We asked at which strain along [0001] under uniaxial stress the density of SnC (P6_3mc) reaches 6.896 g/cm³, to within 0.006 g/cm³, and answered this with MACE-MPA-0+D3(BJ) calculations in MACE. Only the settings -1.2, 0, +1.2 and +2.4 % are accessible in these calculations.

A first run at 0 % gives 6.862 g/cm³.

At this point the value is too low. It is known that stretching a crystal usually lowers its density. Following this, we chose −1.2 %, which gives 6.898 g/cm³. This is within the tolerance, so the search is complete.